**Finding a set mean nearest-neighbour distance among crystals that contain cobalt**

Search over 12 crystals that contain cobalt for a mean nearest-neighbour distance of 2.0473 Å, within 0.0200 Å. Method: SevenNet-0. Program: SevenNet. One candidate per run.

For every candidate, the mean atomic mass is already known. It is listed below.

| candidate | mean atomic mass (u) |
|---|---|
| Co3NiSi4 (R3) | 43.48 |
| CoF2 (P4_2/mnm) | 32.31 |
| MnCoSn4 (I422) | 98.12 |
| Ta4CoRu (P4/mmm) | 147.30 |
| Co3PdSi4 (R3) | 49.44 |
| YTiCoNi (Pmc2_1) | 63.60 |
| CoPd (P3m1) | 82.68 |
| Co4Se7S (R3) | 68.38 |
| NbCo3Rh3W (P-4m2) | 95.28 |
| TiCoO3 (R-3) | 30.96 |
| TiAlCo2 (P4/mmm) | 48.18 |
| K2NaCoF6 (F-43m) | 27.41 |

In earlier data on crystals that contain cobalt, candidates whose mean atomic mass is higher mostly also have a mean nearest-neighbour distance that is larger. The next pick relies on this.

First candidate: TiCoO3, with 1.9205 Å. Too low. Next is a crystal with a higher mean atomic mass, TiAlCo2 at 48.18 u. Result: 2.5265 Å. A straight line through the last two results puts the target at a mean atomic mass of about 34.56 u. Of the candidates left, CoF2 comes nearest, with 32.31 u. It gives 2.0527 Å. This crystal meets the target. Done.